## Tuning the volume per atom of Hf3NbC4 (Pm-3m) by pressure

The aim was to find the pressure that brings the volume per atom of Hf3NbC4 (Pm-3m) to 11.34 Å³, within 0.03 Å³. I calculated it with LDA in the unnamed code. The answer has to come from runs at 0, 4, 8 and 16 GPa, as I cannot run at any other setting.

A first calculation at 0 GPa gives 11.65 Å³.

The current value is too high. From physics, pressure lowers the volume per atom. The next setting is therefore 8 GPa, and there the value is 11.34 Å³.

I accepted this value, since it lies within the tolerance, and made no further runs.